## Finding the biaxial strain in the (0001) plane that gives TiNbAlC (P-3m1) a target density

We search for the biaxial strain in the (0001) plane that sets the density of TiNbAlC (P-3m1) to 5.23 g/cm³ within 0.01 g/cm³. Each run uses PBEsol in GPAW. Calculations are available only at -0.75, 0, +0.75 and +1.5 %.

The initial setting is -0.75 %. It yields 5.39 g/cm³. The current result is too high. It is known that stretching a crystal usually lowers its density. This points to +0.75 %, which yields 5.28 g/cm³. Fitting a straight line to the last two points gives roughly +1.43 %. The nearest setting we can use is +1.5 %. It returns 5.23 g/cm³. The target, 5.23 g/cm³, is thus met within the tolerance. In total the search took three runs.